# Search for a specific Debye temperature among crystals that contain bismuth

Among 12 crystals that contain bismuth, I looked for one with a Debye temperature of 304.0 K (within 5.0 K), calculating candidates one by one with r2SCAN in the unnamed plane-wave code.

Earlier calculations provide the mean nearest-neighbour distance for every candidate, as shown in the following table.

```
candidate,structure,mean nearest-neighbour distance (Å)
YBi,rock salt,3.1614
Ca2ScBiO6,R-3,2.1341
Al2BiAs,P-4m2,2.5635
BaCaLi2Bi2,P-3m1,3.0650
Al2In2BiAs3,Pm,2.5356
GaCdBiTe,R3m,2.7425
Al2GaCd3Bi3Te3,Cm,2.7341
AlCdBiTe,R3m,2.7353
Gd4BiSbO4,P4/mmm,2.5134
LiBiTe2,R-3m,3.0842
BiSb7,R3m,2.9270
Li2MgBi,P4/mmm,3.0692
```

For crystals that contain bismuth, previous results indicate that the mean nearest-neighbour distance and the Debye temperature tend to move in opposite directions: where the mean nearest-neighbour distance is larger, the Debye temperature is mostly lower. This informs the order of candidates.

1. The first candidate is Al2GaCd3Bi3Te3, with a calculated Debye temperature of 184.7 K.
2. The value is too low. Moving to a smaller mean nearest-neighbour distance, the next candidate was Gd4BiSbO4, with 2.5134 Å, and it gave 248.6 K.
3. Since the result is below the target, I chose a crystal with a smaller mean nearest-neighbour distance, namely Ca2ScBiO6 (2.1341 Å), which gave 504.8 K.

After three runs, the search has not found a suitable crystal. The results and the guiding rule place the wanted mean nearest-neighbour distance between 2.1341 Å and 2.5134 Å, yet no candidate left to try lies in that interval. The nearest value came from Gd4BiSbO4, with 248.6 K.